Problem: for Au3Pd (C2/m), which biaxial strain in the (100) plane brings the density to 16.54 g/cm³ within 0.02 g/cm³? Each trial is a SevenNet-l3i5 calculation in SevenNet. The search is restricted to 0, +0.8, +1.6 and +2.4 %, since no other settings can be run.

We begin at 0 % and obtain 16.64 g/cm³. Because stretching a crystal usually lowers its density, a result that is too high calls for +0.8 % next. It gives 16.54 g/cm³. This lies within the tolerance, so the search ends after two runs.